The minimum direct gap of Zn3CdSe2S2 (P3m1) as a function of biaxial strain in the (0001) plane

At what biaxial strain in the (0001) plane does Zn3CdSe2S2 (P3m1) attain a minimum direct gap of 1.39 eV, to within 0.01 eV? Calculations with HSE06@PBE in GPAW are used to answer this. The calculations were performed on structures that had been relaxed with PBE beforehand. Calculations are available only at the following settings: -3.6, -2.4, -1.2 and 0 %.

A first calculation is made at 0 % and returns 1.58 eV.

The first run lay at the limit of the available settings, and its value is too high. Of the settings left, -2.4 % is taken next. The result is 1.47 eV.

A linear estimate from the two latest runs gives approximately -4.1 %. The nearest available setting is -3.6 %, where the result is 1.39 eV.

This value satisfies the tolerance, and the search therefore ends.